### The volume per atom of LiNbO2 (P6_3/mmc) as a function of pressure: work so far

For LiNbO2 (P6_3/mmc), the task is to tune the pressure until the volume per atom is 9.50 Å³, within 0.01 Å³. Each setting is calculated with r2SCAN in VASP. The calculations can be done at 0, 1.5, 3 and 4.5 GPa and at no other settings.

At 3 GPa, the starting point, the result is 9.33 Å³. Our current value was too low. Physics helps here: pressure lowers the volume per atom. That fixes the side of the next setting, 1.5 GPa, and the run there gave 9.41 Å³.

From a linear estimate through the last two points, the target lies near -0.2 GPa. We ran the closest available setting, 0 GPa, and obtained 9.50 Å³. This result is inside the tolerance, so the search is complete.

For reference, all of these runs are collected in the following table in the order they were carried out.

```
pressure (GPa)  volume per atom (Å³)
3                               9.33
1.5                             9.41
0                               9.50
```